The aim is to identify, among 12 crystals of space group P4/nmm, a crystal whose density is 5.62 g/cm³ within 0.20 g/cm³. Candidates are calculated sequentially with PBEsol, using Quantum ESPRESSO.

The mean atomic mass of each candidate is already known and is listed below.

| candidate | mean atomic mass (u) |
|---|---|
| SrAgSF | 62 |
| MnFeAs | 62 |
| LaCrAsO | 70 |
| Cu2As | 67 |
| CaTi2Pb2 | 110 |
| LaCuPS | 66 |
| ZrWN | 96 |
| Zr2CN | 52 |
| TiVAs | 58 |
| Li2TiGeO5 | 24 |
| AgMo | 102 |
| HfTaC2 | 96 |

The selection relies on a trend seen in earlier results for crystals of space group P4/nmm: a higher mean atomic mass mostly accompanies a higher density.

1. For the first candidate, LaCuPS, the density comes out as 6.01 g/cm³.
2. With the value too high, the next choice is SrAgSF, whose mean atomic mass of 62 u is lower. The calculation gives 5.65 g/cm³.

This lies within the tolerance, which identifies this crystal as the one sought.